The task: find one of 15 crystals of two elements whose minimum direct gap is 3.085 eV, within 0.200 eV. We calculate candidates one by one with LAK in VASP 6.6.1. We take the structures as relaxed with r2SCAN.

For all candidates the mean atomic mass is known in advance. Here it is:

| candidate | structure | mean atomic mass (u) |
|---|---|---|
| Rb3Bi | Fm-3m | 116 |
| MgO | CsCl type | 20 |
| GeO2 | Pccn | 35 |
| SiO2 | rutile | 20 |
| BaO2 | Pnma | 56 |
| Nb2O5 | Pmmn | 38 |
| PdS | P4_2/m | 69 |
| Si3Ge2 | Imm2 | 46 |
| Nb2O5 | C2/m | 38 |
| P2S5 | Fdd2 | 32 |
| Si7Ge9 | Cm | 53 |
| TiO2 | Pbcn | 27 |
| ZnS | P6_3mc | 49 |
| PbF2 | Pnma | 82 |
| Al2O3 | C2/m | 20 |

We draw on earlier results for crystals of two elements. In these, a higher mean atomic mass mostly means a smaller minimum direct gap. That steers the choice.

1. SiO2 goes first. It gives 6.778 eV.
2. Too high. PdS has a higher mean atomic mass, 69 u. Its result is 0.382 eV.
3. Fit a straight line to the last two results. The target sits at a mean atomic mass of about 48 u. ZnS, with 49 u, is the best match left and yields 3.242 eV.

That matches the target of 3.085 eV, and we stop here after three runs.